## Finding the biaxial strain in the (0001) plane that gives Si5SnC6 (P3m1) a chosen volume per atom

The goal is the biaxial strain in the (0001) plane at which Si5SnC6 (P3m1) has a volume per atom of 11.571 Å³, to within 0.020 Å³. Each run uses PET-OMat-S in UPET. Only 0, +0.75, +1.5 and +2.25 % are open to calculation.

The first run, at 0 %, gives 11.409 Å³. The result is too low, and stretching a crystal usually gives it more volume. So +1.5 % is the next setting. It yields 11.716 Å³. A linear estimate from the last two points gives about +0.79 %. We run the closest available setting, +0.75 %, and get 11.562 Å³. This meets the target, 11.571 Å³, within the tolerance. The search took three runs.